Calculations with PET-MAD-S 1.6, performed in UPET 0.3.1, were used to establish at which strain along [110] under uniaxial stress the uniaxial stress of La2In8Ir (P4/mmm) came to 0.88 GPa within a tolerance of 0.20 GPa. No settings other than -2, -1, +1 and +2 % could be used for the runs.

Starting at +2 %, the calculation gave a value of 1.55 GPa. The current value was too high, and because more stretching needs more tensile stress, the search turned to the side this implied. At -1 % the result was -0.91 GPa. A linear estimate from the last two runs placed the target near +1.2 %. The run was made at the closest available setting, +1 %, and gave 0.79 GPa. This met the target of 0.88 GPa within the tolerance, and no further runs were made.

The runs described above are listed below in the order in which they were made.

| strain (%) | uniaxial stress (GPa) |
|---|---|
| 2 | 1.55 |
| -1 | -0.91 |
| 1 | 0.79 |